### Si2GeC (P3m1): the biaxial strain in the (0001) plane that gives a chosen density

At which biaxial strain in the (0001) plane does the density of Si2GeC (P3m1) reach 3.831 g/cm³, within 0.004 g/cm³? Calculations with PET-OMat-S in UPET answer this. Calculations can be done at -1, -0.5, 0, +0.5 and +1 % and at no other setting.

The first run, at 0 %, gives 3.807 g/cm³.

It is known that stretching a crystal usually lowers its density. With the current value too low, the search continues at -0.5 %, which yields 3.830 g/cm³. The result lies close enough to 3.831 g/cm³, so the search stops after two runs.